**Which thickness of a film with (0001) faces gives the mean nearest-neighbour distance we want for SiO2 (P3_121)**

We want the thickness of a film with (0001) faces at which SiO2 (P3_121) has a mean nearest-neighbour distance of 1.611 Å, to within 0.001 Å. To find it we run MACE-MPA-0 in MACE at several settings. Runs are possible only at 5.5, 9.1, 12.7 and 16.4 Å.

The first run, at 12.7 Å, gives 1.607 Å. Below target. To learn which way the value moves, we run at 5.5 Å as well and obtain 1.584 Å. Since the last step took us further off, the next setting is 16.4 Å, on the opposite side. It yields 1.611 Å. This is within the tolerance, and the search is complete after three runs.